Target: density of 2.97 g/cm³ for AlBPN (P3m1), within 0.10 g/cm³. Setting to vary: share of P replaced by Sb. Calculations with vdW-DF3-opt2 in Quantum ESPRESSO 7.5. Settings are limited to 0, 33.3, 66.7 and 100 %. Other values cannot be run.

Initial setting 100 %. Got 4.92 g/cm³. The first run used the setting at one end of the range. Its value was too high. Only settings on one side are left, so 66.7 % is next. It gives 4.42 g/cm³.

Step helped, but too small. Continued to 0 %. Value: 2.97 g/cm³. Close enough to 2.97 g/cm³. Search done after three runs.